Which of 11 chlorine-doped crystals has a change in volume per atom of 1.959 %, within 0.100 %? To answer this, we calculate the change in volume per atom of one candidate after another with HSE06 in the unnamed code. For each candidate, the distance to the site's neighbours has already been calculated. The table gives these values.

```json
[
  {"candidate": "Ag2HgSiSe2S2", "crystal structure": "C2", "defect": "Cl-doped, cell of 32 atoms", "mean distance to neighbours (Å)": 2.09},
  {"candidate": "ScZrAgS4", "crystal structure": "Imma", "defect": "Cl-doped, cell of 28 atoms", "mean distance to neighbours (Å)": 2.77},
  {"candidate": "Pd3Se4", "crystal structure": "I4_1/amd", "defect": "Cl-doped, cell of 28 atoms", "mean distance to neighbours (Å)": 2.60},
  {"candidate": "PtTe2", "crystal structure": "CdI2 type", "defect": "Cl-doped, cell of 27 atoms", "mean distance to neighbours (Å)": 2.75},
  {"candidate": "SrTiO3", "crystal structure": "I4/mcm", "defect": "Cl-doped, cell of 40 atoms", "mean distance to neighbours (Å)": 2.30},
  {"candidate": "Ti5Se4", "crystal structure": "I4/m", "defect": "Cl-doped, cell of 27 atoms", "mean distance to neighbours (Å)": 2.56},
  {"candidate": "BaRuO3", "crystal structure": "P6_3/mmc", "defect": "Cl-doped, cell of 30 atoms", "mean distance to neighbours (Å)": 2.32},
  {"candidate": "Cu2ZnSnSe4", "crystal structure": "I-4", "defect": "Cl-doped, cell of 40 atoms", "mean distance to neighbours (Å)": 2.64},
  {"candidate": "Cu3AsSe4", "crystal structure": "I-42m", "defect": "Cl-doped, cell of 32 atoms", "mean distance to neighbours (Å)": 2.55},
  {"candidate": "HfN", "crystal structure": "rock salt", "defect": "Cl-doped, cell of 54 atoms", "mean distance to neighbours (Å)": 2.51},
  {"candidate": "CdGeP2", "crystal structure": "I-42d", "defect": "Cl-doped, cell of 32 atoms", "mean distance to neighbours (Å)": 2.78}
]
```

Earlier results for chlorine-doped crystals show that those with a larger distance to the site's neighbours mostly have a smaller change in volume per atom. This guides the choice of the next candidate.

The first candidate is Cl-doped Pd3Se4. Its change in volume per atom comes out as 0.162 %.

The result falls short of the target. We therefore turn to Cl-doped BaRuO3, whose distance to the site's neighbours is smaller at 2.32 Å, and obtain 3.398 %.

A linear estimate from the last two results places the target near a distance to the site's neighbours of 2.44 Å. The closest remaining candidate is Cl-doped HfN, with 2.51 Å. It yields 1.860 %.

The calculation for Cl-doped HfN gives 1.860 %, within the tolerance of the target, and the search is complete after three runs.